### Crystals that contain nitrogen: identification of a crystal with a target band gap

Which of 11 crystals that contain nitrogen has a band gap of 2.0 eV within 0.1 eV? Candidates are calculated one after the other with PBE+D3(BJ) in SIESTA 5.4.2. The crystal structures had been relaxed with PBEsol before these calculations. The following table lists the candidates with their mean atomic masses, which are known beforehand.

| candidate | structure | mean atomic mass (u) |
|---|---|---|
| Al2Ga4P3N3 | P3m1 | 39 |
| Si3GeN4O2 | P1 | 24 |
| Si3Ge3N8 | C2 | 30 |
| MgGa2GeN4 | I-4 | 37 |
| Ge2SiN4 | Imma | 33 |
| Ge3N4 | Fd-3m | 39 |
| Si3N4 | I-43d | 20 |
| SrSe2C2N2 | C2/c | 43 |
| GaN | R-3m | 42 |
| GaInN2 | P3m1 | 53 |
| Ga3InN4 | P3m1 | 48 |

Earlier results show that band gaps of crystals that contain nitrogen mostly fall as their mean atomic masses rise. The choice of candidates follows this.

Ge2SiN4 is calculated first and gives 2.3 eV. Too high. Moving to a higher mean atomic mass, the next run is MgGa2GeN4 (mean atomic mass 37 u), with a result of 2.0 eV. With this result the target of 2.0 eV is met. This is the crystal sought.